At what share of C replaced by O does Hf2Ta3C5 (I4/mmm) have a lattice parameter c of 22.6700 Å, within 0.0050 Å? r2SCAN runs in VASP 6.6.1 are used to find out. The available settings are 0, 4, 10 and 20 %, and nothing in between can be run.

Starting at 4 % yields 22.6284 Å. The value falls short of the target. To find the direction, a second run is made at 10 %. Result: 22.6704 Å. This lies within the tolerance. Done in two runs.